The biaxial strain in the (11-20) plane at which Zn2SiSnO6 (R3) attains a band gap of 2.568 eV, within 0.030 eV, is sought through calculations with SCAN+rVV10 in VASP. Structures had previously been relaxed with r2SCAN. The computed data cover only the settings 0, +1.2, +2.4 and +3.6 %.

Run one, at 0 %, gives 2.752 eV. A value above the target at the outermost setting leaves settings on one side only. The next, +1.2 %, yields 2.575 eV. As this lies within the tolerance, no further runs are needed. The search took two runs.